We search 11 single layers for an electron affinity of 2.9 eV within 0.1 eV, calculating each candidate separately with PBE in Quantum ESPRESSO. We take the crystal structures from relaxations carried out with PBEsol.

Each candidate already has a band gap from earlier calculations. The table collects these values.

| candidate | band gap (eV) |
|---|---|
| GeI2 | 2.091 |
| IrMoSe4 | 0.282 |
| BiSb3Te6 | 0.779 |
| InTe | 1.725 |
| NiRuCl6 | 0.430 |
| GeSnPBr | 0.838 |
| Zr2Se3S | 0.442 |
| Sn3Se2S2O2 | 1.643 |
| Pb2SO | 1.260 |
| Sn4S3O | 1.544 |
| MoTeSe | 1.211 |

Among single layers, a larger band gap mostly goes with a smaller electron affinity, according to earlier results. The search uses this to pick candidates.

The search begins with IrMoSe4, which gives 4.3 eV. That is too high, so the next candidate has a larger band gap: Pb2SO, at 1.260 eV. It gives 2.9 eV. With this result inside the tolerance, the search is complete.